## The in-plane stress of Ba2SrTi3O9 (Pm) as a function of biaxial strain in the (001) plane

At which biaxial strain in the (001) plane the in-plane stress of Ba2SrTi3O9 (Pm) reaches -2.4 GPa, within 0.2 GPa, is determined below by a series of PBE calculations in VASP. The available runs are restricted to the settings -1.6, -0.8, +0.8 and +1.6 %.

The first run, at -0.8 %, gives -1.2 GPa.

The last value was too high. Because more stretching needs more tensile stress, the search continued at -1.6 %, where the value is -2.3 GPa.

With this result the target of -2.4 GPa is met within the tolerance, and the search ends.